We seek the biaxial strain in the (0001) plane that brings the in-plane stress of WSe2 (P6_3/mmc) to 5.92 GPa, within 0.70 GPa, using PBE+D3(BJ) calculations in VASP 6.6.1. Restriction: the setting is limited to -3, -1.5, +1.5 and +3 %.

Starting at −3 %: −7.91 GPa. The value so far is too low. Since more stretching needs more tensile stress, the next setting is +1.5 %, on the side this indicates. It gives 3.30 GPa. The last two runs, joined by a straight line, put the target near +2.6 %. Run at +3 %, the closest available: 6.25 GPa. This is within the tolerance, and the search ends.